Which of 13 crystals of space group P-3m1 has a minimum direct gap of 0.5 eV, within 0.1 eV? The minimum direct gap is calculated with LDA in SIESTA, one candidate at a time. Before these runs the structures were relaxed with a different method, PBEsol. Before starting, the mean atomic mass of each crystal is available, as follows.

```json
[
  {"candidate": "Ga2InN3", "mean atomic mass (u)": 49.38},
  {"candidate": "Sc2InN3", "mean atomic mass (u)": 41.13},
  {"candidate": "Mg2ZnO3", "mean atomic mass (u)": 27.00},
  {"candidate": "ScIn2N3", "mean atomic mass (u)": 52.77},
  {"candidate": "Zr2HfO6", "mean atomic mass (u)": 50.77},
  {"candidate": "TiSi2O6", "mean atomic mass (u)": 22.23},
  {"candidate": "MgAl2C2", "mean atomic mass (u)": 20.46},
  {"candidate": "CdPb2SeS2", "mean atomic mass (u)": 111.65},
  {"candidate": "Mg2SnO3", "mean atomic mass (u)": 35.89},
  {"candidate": "Mg2CdO3", "mean atomic mass (u)": 34.84},
  {"candidate": "CdPb2Se3", "mean atomic mass (u)": 127.29},
  {"candidate": "AlIn2N3", "mean atomic mass (u)": 49.77},
  {"candidate": "MgPb2Se3", "mean atomic mass (u)": 112.60}
]
```

Within crystals of space group P-3m1, earlier results suggest that a higher mean atomic mass mostly means a smaller minimum direct gap. Candidates picked with that in mind.

1. Run 1: Sc2InN3, with a minimum direct gap of 2.0 eV.
2. Since the last result is too high, tried CdPb2SeS2 (a higher mean atomic mass, 111.65 u) and got 0.7 eV.
3. Linear estimate from the last two results: target near a mean atomic mass of 122.50 u. Closest remaining candidate is CdPb2Se3 (127.29 u). Result: 0.5 eV.

This is the crystal sought (target 0.5 eV). Search stopped after three runs.